### Finding the pressure that gives HgSiBi2 (P3m1) the wanted Fermi velocity

The question for HgSiBi2 (P3m1) is which pressure puts its Fermi velocity at 4.93 ×10⁵ m/s, allowing 0.04 ×10⁵ m/s either way. We find out with revPBE calculations in GPAW. All structures used here had first been relaxed with PBEsol. The settings available for the runs were 0, 1.5, 4.5 and 6 GPa, and no others.

Starting with 0 GPa, we get 4.41 ×10⁵ m/s. With the first run at an extreme setting and its value too low, every remaining setting lies on one side of it. Of these, we take 4.5 GPa next, and it gives 4.90 ×10⁵ m/s. That is close enough to the target of 4.93 ×10⁵ m/s, and the search stops after two runs.